### Sc2AlIn2N5 (I4mm): tuning the mean nearest-neighbour distance through the strain along [001] under uniaxial stress

Calculations with PBE in VASP are used to find a strain along [001] under uniaxial stress for Sc2AlIn2N5 (I4mm). At that setting, the mean nearest-neighbour distance should equal 2.1649 Å within 0.0006 Å. The choice of setting is limited. A run can be made at 0, +0.8, +1.6 and +2.4 % only.

The first setting is +1.6 %. It gives 2.1687 Å. The current value is too high. We recall that stretching a crystal usually moves its atoms apart. This points to 0 % as the next setting, and the calculation gives 2.1597 Å. A linear estimate from the last two results points to about +0.92 %. We take the closest setting, +0.8 %, and obtain 2.1651 Å. The target of 2.1649 Å is thus met. The search required three runs.

The runs described so far are gathered in the table below, in their original order.

| strain (%) | mean nearest-neighbour distance (Å) |
|---|---|
| 1.6 | 2.1687 |
| 0 | 2.1597 |
| 0.8 | 2.1651 |